The question was at which biaxial strain in the (0001) plane the strain normal to the plane of CdS (P3m1) would reach 1.3 %, within 0.3 %, and we answered it with PBEsol calculations in VASP 6.6.1. Only the settings -3, -1.5, +1.5 and +3 % are admissible for the calculations.

The first run, at +1.5 %, gave -1.4 %. Since a crystal that is stretched in a plane usually gets thinner across it, and our value was too low, we went to -1.5 % next. It came out at 1.4 %.

So we had hit the target within the tolerance and stopped. Between the runs, an interpolation put exactly 1.3 % at roughly -1.39 %.